The goal is to find the biaxial strain in the (001) plane that gives BaPtSi3 (I4mm) a mean nearest-neighbour distance of 2.596 Å, within 0.003 Å. Calculations with revTPSS in VASP are used for this. We were limited to runs at -4.5, -3, -1.5 and 0 %.

I started at 0 %. This gives 2.630 Å. So far the result is too high. Since stretching a crystal usually moves its atoms apart, the next setting should be -3 %. The run with -3 % gives 2.598 Å. This result is within the tolerance of the target. The search ends here.